Screening of crystals that contain yttrium for a target band gap

I wanted to find out which of 11 crystals that contain yttrium had a band gap of 0.516 eV, within 0.100 eV. The candidates were calculated one at a time with PBEsol in VASP. For each candidate, the formation energy was known from earlier calculations. The values were as follows.

```
candidate     structure  formation energy (eV/atom)
La2YCu3O6          C2/m                       -2.38
Y3Sc2BN6             Cm                       -1.47
LuYGa2In4          Pmm2                       -0.45
Y2MgS4           spinel                       -1.92
YZn2        cubic Laves                       -0.36
GdYP2              R-3m                       -1.66
La3Lu4YO12           Pm                       -3.58
BaYCuRuO5          P4mm                       -2.01
YGa2InN4           P2/m                       -0.46
LaYGa2O6          I-42m                       -2.77
Y2MgCdNi           Cmmm                       -0.35
```

Earlier results for crystals that contain yttrium showed that those with a higher formation energy mostly had a smaller band gap, and this was used to guide the choice of candidates. The first candidate was YGa2InN4, with a calculated band gap of 0.213 eV. Since the result was below the target, I moved to a lower formation energy and took Y3Sc2BN6 (-1.47 eV/atom). This gave 0.547 eV. Since this was close enough to 0.516 eV, this crystal was the one looked for and the search ended after two runs.